**Matching a wanted volume per atom for Au4SnPbP4 (Amm2) by adjusting the pressure**

Question: at which pressure does the volume per atom of Au4SnPbP4 (Amm2) reach 20.7 Å³, within 0.1 Å³? We answer it with calculations using PBE in SIESTA. The available settings are 0, 1, 2 and 4 GPa. There are no runs at any other setting.

The first calculation, at 4 GPa, yields 20.5 Å³. Current value: too low. The physics says that pressure lowers the volume per atom, so the next setting is 2 GPa, and it yields 21.0 Å³. Between 2 GPa and 4 GPa there is no further setting, and the target of 20.7 Å³ lies between their results. Neither is close enough. The nearest is 4 GPa with 20.5 Å³, and a straight line through the two results crosses 20.7 Å³ at about 3.2 GPa.